Screening crystals that contain aluminium by volume per atom

We have 10 crystals that contain aluminium. We want one with a volume per atom of 20.3 Å³, give or take 0.6 Å³. Each candidate is calculated in turn with PBEsol in VASP 6.6.1. The mean atomic mass is available for all candidates:

```json
[
  {"candidate": "ScAlAs2 (P4/mmm)", "mean atomic mass (u)": 55.45},
  {"candidate": "AlIn5As3P3 (P3m1)", "mean atomic mass (u)": 76.56},
  {"candidate": "AlB4As5 (R3m)", "mean atomic mass (u)": 44.48},
  {"candidate": "GaAlN2 (F-43m)", "mean atomic mass (u)": 31.18},
  {"candidate": "AlGa3In8P12 (P1)", "mean atomic mass (u)": 63.60},
  {"candidate": "Nb2AlN (R-3m)", "mean atomic mass (u)": 56.70},
  {"candidate": "Sc2AlN3 (R3)", "mean atomic mass (u)": 26.49},
  {"candidate": "Eu2Al3Ga (R-3m)", "mean atomic mass (u)": 75.76},
  {"candidate": "AlIn2As3 (Pm)", "mean atomic mass (u)": 80.23},
  {"candidate": "AlHgW2O8 (C2/c)", "mean atomic mass (u)": 60.27}
]
```

Earlier results on crystals that contain aluminium help here. Where the mean atomic mass is higher, the volume per atom is mostly larger. The next candidate is chosen on this basis.

1. Starting with AlIn5As3P3, we obtain 25.9 Å³.
2. Above the target, so we move to a lower mean atomic mass. AlHgW2O8 (60.27 u) yields 11.5 Å³.
3. Linear estimate from the last two results: mean atomic mass about 70.23 u. Closest remaining candidate Eu2Al3Ga (75.76 u) gives 20.6 Å³.

The target was 20.3 Å³. This crystal meets it, so the search stops here.